The target is a bulk modulus of 61 GPa for ZnSe (zinc blende), with a tolerance of 1 GPa, and the setting to be varied is the pressure. The calculations are done with PBE in VASP. It should be kept in mind that the runs are restricted to the settings 0, 1, 2 and 3 GPa.

The initial run is made at 0 GPa and gives 57 GPa.

The search began at one of the two extreme settings, and the value obtained there was too low. This leaves only the settings on a single side as options, and 2 GPa was run next. It gave 65 GPa.

A linear estimate from the last two points puts the target at roughly 1.0 GPa. The next run is therefore made at 1 GPa, the nearest available setting, and gives 61 GPa.

This is within the tolerance, and the search ends here after three runs.